The aim of this numerical experiment is to find, among 10 films with (100) faces, one whose ionisation energy is 5.400 eV within 0.050 eV. The ionisation energy is calculated with r2SCAN in GPAW 26.7.0, one candidate at a time.

Earlier calculations provide the band gap for every candidate, and these values are collected in the table below.

| candidate | crystal structure | film | band gap (eV) |
|---|---|---|---|
| NbVBi2O8(100) | I-4m2 | 11.1 Å | 2.84 |
| In2AsN(100) | Pmn2_1 | 5.8 Å | 0.87 |
| Pb2SeS(100) | Pmn2_1 | 8.6 Å | 1.40 |
| In3As2P(100) | Imm2 | 4.3 Å | 1.93 |
| NaCuSe(100) | P4/nmm | 8.1 Å | 0.67 |
| InCd2CuS4(100) | I-42m | 14.1 Å | 0.91 |
| CdCu2GeSe4(100) | I-42m | 14.3 Å | 0.78 |
| AlIn2SbAs2(100) | Imm2 | 6.5 Å | 0.53 |
| NbCrO4(100) | I-4m2 | 7.7 Å | 1.28 |
| Al2InP3(100) | Imm2 | 7.9 Å | 1.81 |

In earlier results for films with (100) faces, those with a larger band gap have mostly shown a higher ionisation energy too, and the selection of candidates relies on this. The search starts with NaCuSe(100), whose ionisation energy is calculated to be 3.502 eV. This is too low, so the next candidate should have a larger band gap. We choose In3As2P(100), whose band gap is 1.93 eV, and obtain 5.415 eV. The crystal therefore matches the target within the tolerance and is the one the search was looking for.